Which biaxial strain in the (100) plane gives Ti3NbO8 (Pmm2) a volume per atom of 18.287 Å³? A deviation of up to 0.070 Å³ is accepted. The volume per atom is calculated with r2SCAN in VASP 6.6.1. Calculations can be done for 0, +1.5, +3 and +4.5 % and for no other setting.

Start at 0 %. This gives 17.473 Å³. Current value: too low. Because stretching a crystal usually gives it more volume, we move to +3 %. Result: 18.139 Å³. The direction was right, the step too small. Next is +4.5 %, which gives 18.465 Å³. The search ends without a match. The target, 18.287 Å³, lies between the results for +3 % and +4.5 %, and both miss the tolerance. Closest: +3 %, giving 18.139 Å³. Linear interpolation puts the target near +3.7 %.